Which of the crystals of space group P-3m1 has the wanted bulk modulus

The task is to pick from 12 crystals of space group P-3m1 one whose bulk modulus is 34 GPa, to within 1 GPa. I run rVV10 calculations in the unnamed plane-wave code for one candidate after another.

I start from the volumes per atom found in earlier calculations, listed here for each candidate.

```
candidate	volume per atom (Å³)
WMoSe4	21.4
WMoS4	18.6
ZrSn3Se8	26.8
CdSb4Te7	33.3
WMoTe4	26.6
Sc2Ge2Te5	29.8
W2Te3Se	25.2
SnPb2I6	42.2
PtSnTe4	29.4
Sc2Ge2Se5	24.4
BiTe	36.3
V2Pd3S8	23.0
```

Among crystals of space group P-3m1, a larger volume per atom has mostly gone with a lower bulk modulus in earlier results, and this guides my choice.

1. First I calculate PtSnTe4: 49 GPa.
2. Too high. I move to a larger volume per atom and choose BiTe (36.3 Å³), which gives 35 GPa.

This is the crystal I was looking for, found after two runs.